# Matching a required formation energy within crystals of space group P4/mmm

Of 12 crystals of space group P4/mmm, which reaches a formation energy of −1.033 eV/atom, within 0.100 eV/atom? Calculations with WC in SIESTA answer this, one candidate at a time. The table gives the mean nearest-neighbour distance of every candidate from earlier calculations.

| candidate | mean nearest-neighbour distance (Å) |
|---|---|
| Ba2HfPbO6 | 2.2583 |
| SrCaPI | 3.0621 |
| Ta3Al5W2 | 2.7749 |
| Sr2NbSnO6 | 2.1914 |
| CoAg | 2.6438 |
| SrCdF4 | 2.3931 |
| LaTaPb2O6 | 2.2414 |
| CaCuSe2 | 2.5803 |
| K2TaNbO6 | 2.1578 |
| NaInO | 2.2884 |
| CsLaSn2S6 | 2.7186 |
| NiCu2Ru | 2.5048 |

Among crystals of space group P4/mmm, those with a larger mean nearest-neighbour distance have mostly had a higher formation energy in earlier results, and the search uses this.

For Ba2HfPbO6, the first candidate, the formation energy is −2.702 eV/atom. The value lies below the target, so CoAg is chosen for its larger mean nearest-neighbour distance, 2.6438 Å. It yields 0.507 eV/atom. Drawing a straight line through the two most recent results points to a mean nearest-neighbour distance of roughly 2.4588 Å. Among the candidates left, NiCu2Ru lies closest, at 2.5048 Å, and its calculation returned 0.319 eV/atom. This is too high, so the next candidate has a smaller mean nearest-neighbour distance: NaInO, with 2.2884 Å. It gives −0.974 eV/atom. This is within the tolerance, and the search stops at this crystal after four runs.